# How the density of MnCu5 (P2/m) depends on strain along [001] under uniaxial stress: status of the search

This part concerns MnCu5 (P2/m). Using PBE calculations in VASP 6.6.1, I search for the strain along [001] under uniaxial stress at which its density is 8.26 g/cm³, give or take 0.01 g/cm³. Runs are possible only at 0, +0.75, +1.5 and +2.25 %, so the answer has to come from these settings.

At 0 % I get 8.36 g/cm³.

The value so far was too high. Since stretching a crystal usually lowers its density, I moved to +0.75 %, on the side this points to, and obtained 8.33 g/cm³.

The linear estimate from the last two runs is about +2.50 %. At +2.25 %, the nearest setting I can use, the result is 8.26 g/cm³.

That is close enough to the target of 8.26 g/cm³, and the search ends here.

The table below lists all the runs I have described so far, in the order I made them.

| strain (%) | density (g/cm³) |
|---|---|
| 0 | 8.36 |
| 0.75 | 8.33 |
| 2.25 | 8.26 |